### Matching a wanted maximum gap near the Fermi level among point defects in crystals that contain chlorine

Using PBEsol in GPAW, I searched 11 point defects in crystals that contain chlorine for a maximum gap near the Fermi level of 0.80 eV, within 0.10 eV, one calculation at a time. Earlier calculations already give the distance to the site's neighbours of each candidate, and I have collected them in the table below.

```
candidate   crystal structure                                         defect  mean distance to neighbours (Å)
RbKTiCl6                F-43m                     Sb-doped, cell of 36 atoms                             2.50
Ge4P2BrCl                   –                                   25% C, sheet                             2.04
Cs2LiInCl4               P4mm                      S-doped, cell of 32 atoms                             2.41
CsLi2Cl3                 Cmcm                     Mn-doped, cell of 24 atoms                             2.52
Cs2NaScCl6              Fm-3m                     Ti-doped, cell of 40 atoms                             2.41
LiCl                     R-3m  3.7% S, +1% biaxial strain in the (111) plane                             2.56
CsCl                rock salt                     Se-doped, cell of 32 atoms                             3.53
CaCl2                    Pnnm                     Na-doped, cell of 24 atoms                             2.76
BaCSNCl                P2_1/m                                         25% As                             1.70
Rb4HCl3                P4/mmm                      F-doped, cell of 32 atoms                             3.01
Cs3Sb2Cl9                P321                     Bi-doped, cell of 28 atoms                             2.69
```

For point defects in crystals that contain chlorine, earlier results show a clear tendency: a larger distance to the site's neighbours mostly comes with a larger maximum gap near the Fermi level. I let this guide the choice. The first candidate is Bi-doped Cs3Sb2Cl9, and its maximum gap near the Fermi level comes out as 2.27 eV. The value is too high, so the next candidate has a smaller distance to the site's neighbours: Ge4P2BrCl with 25% C, at 2.04 Å, giving 0.85 eV. This is the crystal I was looking for, and the search ends after two runs.